## Screening crystals of space group R-3m by band gap

The band gap of 15 crystals of space group R-3m is not yet known. One with 2.18 eV, within 0.30 eV, is wanted. They are calculated one at a time with HSE06 in VASP 6.6.1. Before these calculations, all crystal structures had been relaxed with PBEsol.

The candidates and their known mean atomic mass are as follows:

| candidate | mean atomic mass (u) |
|---|---|
| Ba2PCl | 85 |
| Na5BrCl4 | 34 |
| K4TaGaCl12 | 46 |
| Co3Ge2S2 | 55 |
| GdSiO | 67 |
| InCuO2 | 53 |
| NiO | 37 |
| BaCaF4 | 42 |
| Bi4Te2Se | 167 |
| YSc2InN4 | 44 |
| AuSbS2 | 96 |
| AgRu | 104 |
| Ba2SrP2O8 | 42 |
| LiAu3O2 | 105 |
| Ge3Sn3N8 | 49 |

Earlier results on crystals of space group R-3m give a trend. Where the mean atomic mass is higher, the band gap is mostly smaller. The choice of candidate follows it.

The first candidate is NiO. Its band gap comes out at 4.54 eV. The result is above the target, so a crystal with a higher mean atomic mass comes next. This is GdSiO, with 67 u. Its result is 1.12 eV. A straight line through the last two results puts the target at a mean atomic mass of about 58 u. Of the candidates left, Co3Ge2S2 is closest, at 55 u. It gives 0.00 eV. The result for Co3Ge2S2 moved away from the target, against the rule of thumb. So the mean atomic mass is not all that counts. The search goes on. Since the result is too low, we look for a lower mean atomic mass. BaCaF4 has 42 u. Its result is 8.56 eV. Joining the last two results with a straight line gives a target mean atomic mass of about 52 u. Next is InCuO2, the closest left at 53 u. It gives 1.69 eV. A linear estimate from the last two results gives a mean atomic mass of about 52 u. The nearest remaining candidate is Ge3Sn3N8, with 49 u. Its result is 2.11 eV. This crystal matches the target. The search ends after six runs.